For Al2B3As5 (C2), the thickness of a film with (100) faces is varied until the electron affinity comes to 4.04 eV, within 0.03 eV. The calculations use HSE06@PBE in GPAW 26.7.0. The structures used here come from an earlier relaxation with r2SCAN. Calculations are limited to 4.1, 8.2, 12.4 and 16.5 Å.

Run 1, at 16.5 Å: 3.45 eV. Because the first run sat at the edge of the range and its value was too low, the search can only move in one direction. 8.2 Å is next and yields 3.63 eV. Moving further the same way, to 4.1 Å, gives 4.03 eV. That meets the target of 4.04 eV. Search complete.

The table lists every run above in the order of execution.

```
thickness (Å)  electron affinity (eV)
16.5                             3.45
8.2                              3.63
4.1                              4.03
```